# Determination of the pressure yielding a specified mean nearest-neighbour distance for NbO2 (I4_1/a)

A mean nearest-neighbour distance of 1.944 Å, within 0.001 Å, was sought for NbO2 (I4_1/a) by varying the pressure. All runs were performed with HSE06 in the unnamed code. The settings available for the runs are limited to 0, 1.5, 3 and 6 GPa.

At 0 GPa, the first calculation yielded 1.947 Å. Because pressure usually brings the atoms closer together, a value that is too high indicates on which side the next setting should lie. Accordingly, 1.5 GPa was tried, with a result of 1.944 Å. With this, the target was reached to within the tolerance after two runs in total.